Tuning the maximum zone-centre phonon frequency without LO shift of Mg3ZnO4 (Pmmm) by strain along [100] under uniaxial stress

The aim here is to find the strain along [100] under uniaxial stress at which Mg3ZnO4 (Pmmm) has a maximum zone-centre phonon frequency without LO shift of 579.61 cm⁻¹, to within 1.00 cm⁻¹. The runs were done with PBEsol in VASP. Calculations are available only at the following settings: -3, -2, -1 and 0 %.

A first calculation at 0 % yields 564.94 cm⁻¹. The first run sat at one end of the available settings and its value came out too low. That leaves only the settings on one side, so the next run uses -2 %, which gives 579.15 cm⁻¹. The search is finished: the result lies within the tolerance, reached in two runs.